Calculations with PBE (GPAW) were used to establish which thickness of a film with (100) faces brings the density of states near the Fermi level of Co2SeC (Pmn2_1) to 1.035 states/eV per atom, with a tolerance of 0.020 states/eV per atom. Runs are restricted to 4.2, 5.6, 7 and 8.3 Å.

At 8.3 Å, the initial value is 0.532 states/eV per atom. The first run was made at one end of the available range, and its result was too low. Only settings on one side of it therefore remain, and the next run uses 7 Å, which gives 0.558 states/eV per atom. Since the previous step helped but fell short, 5.6 Å is tried next and gives 0.988 states/eV per atom. The last step went in the right direction but not far enough, so the next run is at 4.2 Å, which gives 1.029 states/eV per atom. The result meets the target of 1.035 states/eV per atom within the tolerance, which ends the search.